We sought the pressure at which the lattice parameter a of CsKCl2 (R-3m) reaches 4.34 Å, within 0.02 Å, using r2SCAN calculations in VASP 6.6.1. No setting other than 0, 2, 4 and 6 GPa is accessible to the calculations.

The first run, at 0 GPa, gave 4.66 Å. So far the result is too high. It is known that pressure usually shortens the lattice parameters. The search therefore moves to 2 GPa. There the value is 4.49 Å.

A straight line through the last two runs reaches the target at about 3.8 GPa. The nearest available setting is 4 GPa, which gave 4.34 Å. This lies within the tolerance of the target value. No further runs are needed.